The question here concerns SrTi2PbO6 (I-42m): what biaxial strain in the (110) plane brings its volume per atom to 12.73 Å³, give or take 0.02 Å³? Calculations with PBE, carried out in VASP, provide the answer. The calculations, however, can only be carried out at 0, +0.75, +1.5 and +2.25 %, and at no other settings.

The search opens with a run at 0 %, and the result is 12.37 Å³. The result up to this point is too low. It is known that stretching a crystal usually gives it more volume, so the setting has to be shifted accordingly, and with +0.75 % the calculation gives 12.48 Å³. The linear estimate based on the two most recent runs is about +2.45 %. Since +2.25 % is the nearest setting available, we calculate there and find 12.74 Å³. At +2.25 % we obtain 12.74 Å³, close enough to 12.73 Å³, so the search is complete after three runs.